This section searches for the share of Al replaced by Ga that brings the density of Al2InN3 (Cm) to 5.9 g/cm³, within 0.1 g/cm³. All runs use PBE in VASP. The calculations are possible at 0, 25, 50, 75 and 100 % and at no other setting.

We start at 100 % and obtain 6.3 g/cm³. I start at one end of the range, and the result is too high. This leaves settings on one side only. With 50 %, the value becomes 5.5 g/cm³.

We fit a straight line to the last two runs and find the target at roughly 75 %. Running at 75 %, the nearest available setting, gives 5.9 g/cm³. This lies within the tolerance of the target, so the search ends after three runs.

Here are all the runs described above, listed from first to last:

```
share replaced (%)  density (g/cm³)
100                             6.3
50                              5.5
75                              5.9
```